Value of the biaxial strain in the (0001) plane for a chosen basal-plane product of resistivity and mean free path in PtSn (NiAs type)

The basal-plane product of resistivity and mean free path of PtSn (NiAs type) should reach 8.779 ×10⁻¹⁶ Ω m², within 0.020 ×10⁻¹⁶ Ω m². The biaxial strain in the (0001) plane needed for this is found from PBEsol calculations in the unnamed plane-wave code. Calculations are available only at the following settings: -3.6, -2.4, -1.2 and 0 %.

A first run is made at −1.2 %. It gives 8.499 ×10⁻¹⁶ Ω m². The result lies below the target, and one run cannot show which way to move. The run at 0 % gives 8.476 ×10⁻¹⁶ Ω m². The last step went the wrong way, so the next run is on the other side, at −3.6 %. It gives 8.786 ×10⁻¹⁶ Ω m². This is within the tolerance, which ends the search after three runs.